Finding the pressure that gives Si4GeC5 (Cm) a chosen mean nearest-neighbour distance

Calculations with PBE in VASP 6.6.1 are used to find the pressure at which the mean nearest-neighbour distance of Si4GeC5 (Cm) comes to 1.8791 Å, within 0.0020 Å. Runs are possible at 0, 4, 8 and 12 GPa, and not at any setting in between.

A first run is made at 0 GPa. It gives 1.9006 Å. It is known that pressure usually brings the atoms closer together. As the value obtained so far is too high, the search moves to 4 GPa, and the result there is 1.8891 Å. Drawing a straight line through the two latest points puts the target at roughly 7.5 GPa. At 8 GPa, the nearest available setting, the result is 1.8784 Å. This is close enough to the target to fall within the tolerance, and the search finishes with three runs.